Worked exercise: using PET-OMAD-S in UPET, determine the biaxial strain in the (010) plane for which the density of AlIn4As4P (Cm) equals 5.32 g/cm³ to within 0.01 g/cm³. Only the settings -3, -2, -1 and 0 % can be computed. Intermediate values are not available.

The opening run is made at 0 %, and it returns 5.13 g/cm³. As the current value is too low and stretching a crystal usually lowers its density, the search moves to -1 %. This gives 5.20 g/cm³. The straight line through the last pair of points crosses the target at about -2.7 %, so the next run is at -3 %, the nearest setting. It yields 5.32 g/cm³. So -3 % is the answer, since it gives 5.32 g/cm³. This took three runs.